The aim is to find the share of I replaced by F at which the transverse speed of sound of RbI (rock salt) reaches 1.7 km/s, within 0.1 km/s. Calculations with PBEsol in Quantum ESPRESSO are used. Results can be obtained for 0, 25, 50, 75 and 100 %, but not for intermediate or other settings.

We start at 25 % and obtain 1.3 km/s. Too low, and the direction is not yet known. A probe at 50 % gives 1.4 km/s. The change went the right way but fell short, so the next run is at 75 %, giving 1.6 km/s. This is within tolerance of the target, 1.7 km/s, and the search ends after three runs.